Here I looked for the pressure that gives Mn3Sn (P6_3/mmc) a lattice parameter c of 4.315 Å, allowing a deviation of 0.002 Å. All runs used rVV10 in the unnamed plane-wave code. Since the calculations can only be done at 0, 2, 4 and 6 GPa, the question really comes down to which of these settings gets closest.

A first run at 0 GPa gives 4.332 Å. The current result is too high, and pressure usually shortens the lattice parameters. Putting those two together, the next setting to try was 2 GPa. It gave 4.316 Å. That is within the tolerance, so the search stops here.